Which of 11 crystals of space group I-4m2 has an effective electron mass of 0.41 mₑ, within 0.01 mₑ? The effective electron mass is calculated for one candidate at a time with PBE in GPAW 26.7.0. For each candidate, the minimum direct gap is already known from previous calculations. The table below shows these values.

```
candidate,minimum direct gap (eV)
AlGa2N3,2.1
YSc2InN4,0.8
MgZn2Se2S,1.8
Al2InAs3,0.9
NaLiPdH4,2.3
HfGe2SnO8,2.1
Hf2TiSiO8,3.7
AlIn2N3,0.4
Zn2CdSe2S,1.0
HfSi2GeO8,1.3
Al2BAsP2,0.8
```

In earlier results for crystals of space group I-4m2, the minimum direct gap and the effective electron mass mostly rise together, so a larger minimum direct gap points to a larger effective electron mass. This rule informs the choice.

Starting with Al2BAsP2, we obtain 0.34 mₑ. Too low a result points to a crystal with a larger minimum direct gap. The choice is Al2InAs3, with 0.9 eV. It yields 0.06 mₑ. The result for Al2InAs3 moved away from the target, against the rule of thumb. The minimum direct gap is evidently not all that counts. The search continues. Since the value is too low, the next candidate should have a larger minimum direct gap. For MgZn2Se2S (1.8 eV), the result is 0.15 mₑ. The next candidate, NaLiPdH4, has a larger minimum direct gap of 2.3 eV, since the last result was too low. It gives 0.41 mₑ. With this result the target is met within the tolerance. This crystal is the answer, and the search took four runs.